## The pressure at which LiNbO3 (R-3c) reaches a given lattice parameter c

This part of the data set asks at which pressure the lattice parameter c of LiNbO3 (R-3c) reaches 13.398 Å, within 0.010 Å. The answer comes from calculations with PBEsol in VASP 6.6.1. The data set contains runs for 0, 3, 6 and 9 GPa, and for no other settings.

Starting at 6 GPa, the calculation gives 13.473 Å.

At this point the value is too high. The search continues on the side given by the fact that pressure usually shortens the lattice parameters, which leads to 9 GPa and a result of 13.394 Å. Since this falls within the tolerance, the search is complete.